At which share of Al replaced by In does the volume per atom of AlCuO2 (R-3m) reach 13.590 Å³, within 0.200 Å³? Calculations with PET-OMAD-S in UPET 0.3.1 answer the question. Calculations are available only at 0, 33.3, 66.7 and 100 %.

A first run at 0 % yields 9.920 Å³.
The search began at the end of the range of settings, where the result came out too low. This leaves settings on one side only. With 33.3 % the calculation gives 11.057 Å³.
The last step helped but fell short, so 66.7 %, further on, comes next. It yields 12.299 Å³.
The value came closer but not close enough, so the search continues further, at 100 %. It gives 13.653 Å³.
This meets the target of 13.590 Å³ within the tolerance, which ends the search.
An interpolation between runs places exactly 13.590 Å³ at about 98.5 %.

All the runs described above are collected in the following table, in the order they were carried out.

\begin{tabular}{lr}
\hline
share replaced (\%) & volume per atom (Å³) \\
\hline
0 & 9.920 \\
33.3 & 11.057 \\
66.7 & 12.299 \\
100 & 13.653 \\
\hline
\end{tabular}